## The hunt through crystals that contain indium for a given maximum zone-centre phonon frequency without LO shift

To find which of 8 crystals that contain indium reaches a maximum zone-centre phonon frequency without LO shift of 715.36 cm⁻¹, to within 9.00 cm⁻¹, the candidates go through PBE+D3(BJ) calculations in SIESTA one at a time. We already have the mean atomic mass of each crystal, as listed here.

```
candidate   structure  mean atomic mass (u)
InSb         wurtzite                 118.3
Sr2InSbO6      P4/mmm                  50.8
AlInBiAs          R3m                 106.4
GaInSbP          P3m1                  84.3
In2AsN         Pmn2_1                  79.6
Ga2InSbAs2       P3m1                  87.6
In5As4P           R3m                  90.5
GaInAs2         P-4m2                  83.6
```

The search is guided by earlier results for crystals that contain indium, in which a higher mean atomic mass usually came with a lower maximum zone-centre phonon frequency without LO shift.

First up is GaInSbP, which gives 330.21 cm⁻¹.

The value is below the target, so the next choice is Sr2InSbO6, with a lower mean atomic mass of 50.8 u, and it gives 711.54 cm⁻¹.

That is close enough to the target to end the search, after two runs, with this crystal.